Goal: among 9 crystals that contain hafnium, find one with a volume per atom of 10.92 Å³ (tolerance 0.20 Å³). Each candidate is calculated separately in MACE at the MACE-MPA-0+D3(BJ) level. Already available for all candidates is the mean atomic mass:

```json
[
  {"candidate": "Ba3ZrHf2O9", "structure": "Cmmm", "mean atomic mass (u)": 66.95},
  {"candidate": "ZrHf2Si3N8", "structure": "P1", "mean atomic mass (u)": 46.04},
  {"candidate": "Mg4HfSnO8", "structure": "P2/m", "mean atomic mass (u)": 37.32},
  {"candidate": "Hf3N2O3", "structure": "Cmcm", "mean atomic mass (u)": 76.44},
  {"candidate": "MgHfAl2O6", "structure": "R32", "mean atomic mass (u)": 35.28},
  {"candidate": "HfGe5N4O6", "structure": "Cm", "mean atomic mass (u)": 43.35},
  {"candidate": "HfSi2SnO8", "structure": "I-4m2", "mean atomic mass (u)": 40.11},
  {"candidate": "HfSi2GeO8", "structure": "P2/m", "mean atomic mass (u)": 36.27},
  {"candidate": "Hf4Se7S", "structure": "Cm", "mean atomic mass (u)": 108.23}
]
```

Earlier results for crystals that contain hafnium show that those with a higher mean atomic mass mostly have a larger volume per atom. This guides the choice. First candidate: HfSi2GeO8, with a volume per atom of 9.34 Å³. The result is below target. Next comes ZrHf2Si3N8, whose mean atomic mass is higher at 46.04 u, and it gives 11.40 Å³. On a linear estimate, the required mean atomic mass is about 43.76 u. The nearest remaining crystal, HfGe5N4O6 with 43.35 u, gives 11.46 Å³. For HfGe5N4O6 the value went the wrong way. The mean atomic mass alone does not decide the outcome. Since the value is too high, a crystal with a lower mean atomic mass is chosen next. This is HfSi2SnO8, with 40.11 u, and it gives 10.82 Å³. That matches. Search done after four runs.